Goal: find the share of Si replaced by Ti at which the mean nearest-neighbour distance of SiO2 (P3_221) equals 1.719 Å to within 0.010 Å. Method: MACE-MPA-0 calculations in MACE 0.3.16. Runs can be done at 0, 33.3, 66.7 and 100 %, and at no other setting.

Starting at 33.3 %, the calculation gives 1.652 Å. This is too low. One run does not show which direction to go, so a second run is made at 66.7 %. It gives 1.718 Å. The value is close enough to the target of 1.719 Å, so no further run is needed.